One by one, 13 crystals that contain thallium are calculated with PET-MAD-S 1.6 in UPET 0.3.1, with the goal of finding a bulk modulus of 63.76 GPa within 2.00 GPa.

Each candidate's volume per atom is known from earlier calculations. These values are shown below.

| candidate | structure | volume per atom (Å³) |
|---|---|---|
| CsTlCl2 | P-3m1 | 37.60 |
| Li3TlTe3 | Pm-3m | 30.88 |
| TlSiP | R3m | 24.76 |
| TlCl | Cmcm | 30.78 |
| ZnTlF3 | cubic perovskite | 13.96 |
| TiTl2As2S6 | P-3 | 24.84 |
| Ga2Tl2SeS3 | Pm | 24.25 |
| Tl3S3N | R3m | 24.46 |
| TlCuSn2P4 | I-4 | 23.82 |
| TlBr | rock salt | 37.21 |
| TiTl2CdTe4 | I-42m | 32.77 |
| KTlCl2 | P-3m1 | 32.28 |
| TlPbI3 | Pnma | 41.73 |

Earlier results give a useful pointer here: among crystals that contain thallium, those with a larger volume per atom tend, in most cases, to have a lower bulk modulus.

1. The search starts with TiTl2CdTe4, whose bulk modulus is found to be 22.73 GPa.
2. Since the value is too low, we move to a crystal with a smaller volume per atom, namely TlCuSn2P4 at 23.82 Å³. Its result is 68.17 GPa.
3. From a linear estimate based on the last two results, the target should lie at a volume per atom near 24.69 Å³. The nearest remaining candidate, TlSiP at 24.76 Å³, gives 64.21 GPa.

Since this result falls within the tolerance, this is the crystal that was sought, found after three runs.